Runs with MEAM in LAMMPS determine the biaxial strain in the (11-20) plane at which NiPt (P3m1) has a density of 15.76 g/cm³, within 0.03 g/cm³. Only the settings -1.6, -0.8, 0, +0.8 and +1.6 % are available for this search.

The initial setting is 0 %, and the result is 15.91 g/cm³. So far the result is too high, and stretching a crystal usually lowers its density. The next run therefore uses +1.6 % and yields 15.64 g/cm³.

The last two runs, joined by a straight line, point to about +0.89 %. The search takes +0.8 %, the nearest available, and obtains 15.78 g/cm³. This meets the target of 15.76 g/cm³ within the tolerance, so no further run follows.